### Picking one of the sheets that contain tellurium by its effective hole mass

The task is to find which of 9 sheets that contain tellurium reaches an effective hole mass of 0.575 mₑ ±0.010 mₑ. Candidates are run one by one with GLLB-SC in GPAW. Geometries come from an earlier relaxation with PBEsol.

Earlier calculations give the minimum direct gap of each candidate:

```
candidate,minimum direct gap (eV)
Sb2As2Te2SeS3,1.44
In2Sb2Te2SeS3,2.11
BiSb3Te6,1.50
W2MoTe6,1.64
PbTe,1.75
GaIn2Sb3Te9,0.58
Ga2Sb2Te2SeS3,1.27
GeSnBi4Te8,1.52
Bi2Sb2Te2SeS3,1.60
```

For sheets that contain tellurium, previous calculations show minimum direct gap and effective hole mass mostly rising together: a larger minimum direct gap, a larger effective hole mass. The choice follows from that.

PbTe goes first and gives an effective hole mass of 0.474 mₑ. Fell short. Next, In2Sb2Te2SeS3, whose minimum direct gap is larger at 2.11 eV, gives 0.571 mₑ. This crystal fits, so the search stops.